# Screening crystals of space group C2/m for a chosen minimum direct gap

Here is a search problem. Which of these 13 crystals of space group C2/m has a minimum direct gap of 4.14 eV to within 0.20 eV? We answer it with SIESTA at the PBE level, one candidate after another.

For each candidate, the mean nearest-neighbour distance is known from earlier calculations and is shown in the table.

| candidate | mean nearest-neighbour distance (Å) |
|---|---|
| Sc3InN4 | 2.24 |
| K3GaO3 | 2.23 |
| Cs2PdI2F4 | 2.42 |
| Li2AlGaO4 | 2.00 |
| Li7InO4 | 1.88 |
| Li5TaO5 | 1.99 |
| ZrHfO4 | 2.08 |
| Sc2Si2O7 | 1.73 |
| ScBiN2 | 2.30 |
| Ba2LaNbSe6 | 2.77 |
| Y2Sc2InN5 | 2.30 |
| Ba2LaNbS6 | 2.64 |
| HfSnO4 | 2.08 |

Earlier results for crystals of space group C2/m show that those with a larger mean nearest-neighbour distance mostly have a smaller minimum direct gap. We use this to guide the choice.

First up is Ba2LaNbSe6, with a result of 0.39 eV. Since the result is too low, ZrHfO4 comes next. Its mean nearest-neighbour distance of 2.08 Å is smaller. The calculation gives 4.22 eV. The result is close enough, so the search can stop here with this crystal.